Search over pressure for a target band gap of NaF (rock salt)

Calculations with r2SCAN in VASP are used to find the pressure at which the band gap of NaF (rock salt) comes to 8.13 eV, within 0.04 eV. For this question, results can be obtained at 0, 3, 6 and 9 GPa only.

A first run was made at 0 GPa, giving 7.37 eV. Since the first run, at an extreme setting, gave a value that was too low, the settings on one side only are left. The next run is made with 3 GPa, giving 7.68 eV.

According to a straight line through the last two points, the target lies at about 7.4 GPa. A run at the nearest setting, 6 GPa, yielded 7.94 eV. Drawing a straight line through the last two results gives about 8.2 GPa for the target. At 9 GPa, the nearest setting available, 8.13 eV was found. This agrees with the target of 8.13 eV within the tolerance. The search is therefore completed, after four runs.